## Choice of the biaxial strain in the plane normal to [001] for a given band gap of BN (P6_3/mmc)

We search for the biaxial strain in the plane normal to [001] that brings the band gap of BN (P6_3/mmc) to 4.61 eV ± 0.02 eV. All runs use r2SCAN+rVV10 in the unnamed plane-wave code. The choice of setting is limited to -4.4, -3.02, 0 and +2.4 %.

The search begins at -3.02 %, which gives 4.89 eV.

Too high. A second run at +2.4 % is needed to see the trend. It gives 4.61 eV.

This lies within the tolerance. The search stops here, after two runs.